### Screening crystals of space group I-4 for a target transverse speed of sound

One candidate at a time, PBEsol runs in VASP look for a crystal among 13 crystals of space group I-4 with a transverse speed of sound of 3.71 km/s, within 0.10 km/s. Known mean atomic mass of the candidates:

| candidate | mean atomic mass (u) |
|---|---|
| BeTeO4 | 33 |
| GeSnS4 | 53 |
| TiSiO4 | 23 |
| BSbO4 | 33 |
| YTaSiGeO8 | 42 |
| GaInB2N4 | 33 |
| Zn2GaPN4 | 36 |
| InAsS4 | 53 |
| Cd2SnPbP4 | 84 |
| Be2SiSnP4 | 36 |
| GaCuHg2Te4 | 131 |
| ZnCdSn2Sb4 | 113 |
| ZrSnSe4 | 88 |

Among crystals of space group I-4, those whose mean atomic mass is higher have mostly shown a lower transverse speed of sound in earlier results. The search uses this as a guide.

1. The search starts with InAsS4, which gives 1.73 km/s.
2. Since the result falls short of the target, the next candidate is chosen with a lower mean atomic mass. This is TiSiO4, with a mean atomic mass of 23 u, and its calculation yields 3.67 km/s.

That matches the target of 3.71 km/s, so this is the crystal sought, found after two runs.